# Reaching a target lattice parameter a in LiH2ClO (Cmcm) by varying the share of Cl replaced by Br

The question: at which share of Cl replaced by Br does the lattice parameter a of LiH2ClO (Cmcm) reach 7.836 Å, within 0.020 Å? Calculations with PBEsol in ABINIT answer it. Runs are available only at 0, 25, 50, 75 and 100 %.

First run: at 100 %, the result is 8.023 Å. The search starts at the edge of the range of settings. That first value is already too high. So every remaining candidate lies on one side. Next comes 50 %. The result is 7.824 Å. This falls within the tolerance. No further runs are needed.